The question addressed here is which strain along [1-100] under uniaxial stress gives ScB2 (P6/mmm) a maximum zone-centre phonon frequency without LO shift of 815.14 cm⁻¹, to within 2.00 cm⁻¹. Runs are carried out with PBEsol in VASP. The available runs are restricted to -1.5, -1, -0.5 and 0 %.

A first calculation at 0 % returns 768.34 cm⁻¹.

Next is -1 %, which gives 800.98 cm⁻¹. It was chosen because the first run, at an extreme of the range, gave a value below the target, so only one side of the range was left to search.

The last two points, joined by a straight line, meet the target at around -1.43 %. Taking the nearest available setting, -1.5 %, the result is 816.09 cm⁻¹.

This is within tolerance of the target, so the search ends here.